Si (diamond): which thickness of a hydrogen-capped film with (001) faces gives a band gap of 1.564 eV, to within 0.060 eV? Calculations with r2SCAN in VASP should answer this. Calculations are limited to the settings 4.1, 6.8, 9.5 and 12.2 Å.

First run at 4.1 Å: 2.530 eV.

An end setting was used first and its value is too high. Only one side is left to search, and 9.5 Å comes next, with 1.536 eV. Inside the tolerance, so search finished. Total: two runs.